This exercise looks for an effective electron mass of 2.203 mₑ, within 0.050 mₑ, among 14 crystals of space group I4mm. Candidates are run one after the other with PBE in VASP 6.6.1. For each candidate the band gap is already known from previous calculations, as shown below.

<table>
<tr><th>candidate</th><th>band gap (eV)</th></tr>
<tr><td>SnPb4SeS4</td><td>0.384</td></tr>
<tr><td>Rb6PbO5</td><td>1.148</td></tr>
<tr><td>Pb5Te2SeS2</td><td>0.671</td></tr>
<tr><td>Sr2CaHf2O7</td><td>3.601</td></tr>
<tr><td>SrZr2PbO6</td><td>3.348</td></tr>
<tr><td>ZnPb4Se4S</td><td>0.444</td></tr>
<tr><td>ZnSn2PbO4</td><td>1.399</td></tr>
<tr><td>CaLaAlO4</td><td>3.050</td></tr>
<tr><td>Sr2CaTi2O7</td><td>1.844</td></tr>
<tr><td>YBiTeO2</td><td>0.756</td></tr>
<tr><td>Sr2CaZr2O7</td><td>3.139</td></tr>
<tr><td>BaCaTi2O6</td><td>2.082</td></tr>
<tr><td>ScBiSO2</td><td>1.690</td></tr>
<tr><td>La3ScCl4O4</td><td>3.984</td></tr>
</table>

Among crystals of space group I4mm, a larger band gap has mostly gone with a larger effective electron mass in earlier results. The search uses this to choose candidates. First we calculate Sr2CaZr2O7: the effective electron mass is 0.542 mₑ. We need a higher value and therefore a larger band gap. The next candidate, La3ScCl4O4 (3.984 eV), yields 2.203 mₑ. With this result the target of 2.203 mₑ is met, and the search among the crystals is complete.